## Ge2SnTe2Se (P-3m1): finding the right biaxial strain in the (11-20) plane for a target density

Task: tune the biaxial strain in the (11-20) plane until Ge2SnTe2Se (P-3m1) has a density of 6.058 g/cm³, within 0.010 g/cm³. All runs are PET-MAD-S 1.6 in UPET 0.3.1. The available settings are limited to 0, +1, +2 and +3 %, and the answer must be sought among these.

Run 1 at 0 % gives 6.136 g/cm³. +2 % is the next setting to try, since the current value is too high and stretching a crystal usually lowers its density. It comes out at 5.975 g/cm³. Drawing a straight line through the last two points puts the target near +1.0 %. So next is +1 %: 6.054 g/cm³. Close enough to 6.058 g/cm³, so we're done.